## Tuning the shear modulus of TiC (rock salt) by share of Ti replaced by Nb

To find the share of Ti replaced by Nb at which TiC (rock salt) had a shear modulus of 202.13 GPa, within 0.70 GPa, a series of MACE-MPA-0 calculations was run in MACE 0.3.16. Runs could be performed only at 0, 25, 50, 75 and 100 %.

Starting at 75 %, the first result was 189.46 GPa.

The value was too low. Since one run alone did not show which way to go, a second run followed at 50 %, giving 196.83 GPa.

A linear estimate from the last two runs put the target at about 32 %, so the next run was made at the nearest available setting, 25 %. It gave 202.17 GPa.

The search was therefore finished, having reached 202.13 GPa within the tolerance.